Sifting through crystals that contain lithium in pursuit of a given mean nearest-neighbour distance

Which of 11 crystals that contain lithium has a mean nearest-neighbour distance of 2.82 Å, to within 0.03 Å? To find out, the mean nearest-neighbour distance is calculated for one candidate at a time with r2SCAN in VASP. For every candidate, the mean atomic mass is known in advance:

| candidate | structure | mean atomic mass (u) |
|---|---|---|
| Li6AsPO8 | P23 | 17 |
| LiCl | zinc blende | 21 |
| LiInO | P4_222 | 46 |
| LiCu2P2 | I4/mmm | 39 |
| LiScS2 | P3m1 | 29 |
| Li2TiAl | Heusler | 22 |
| LiMgSb | P6_3mc | 51 |
| NaLiSn4As4 | P2/m | 80 |
| Li8Al3GaRh4 | P-43m | 39 |
| LiAlSn2O6 | Pmm2 | 37 |
| LiZrAlPd | F-43m | 58 |

Previous results for crystals that contain lithium suggest a useful rule: where the mean atomic mass is higher, the mean nearest-neighbour distance is mostly larger too. The search makes use of this.

The search opens with LiCu2P2, and the result is 2.37 Å.

That is too low, so the next candidate should have a higher mean atomic mass: LiMgSb, with 51 u. It gives 2.84 Å.

With that result, the search has found its crystal, after two runs.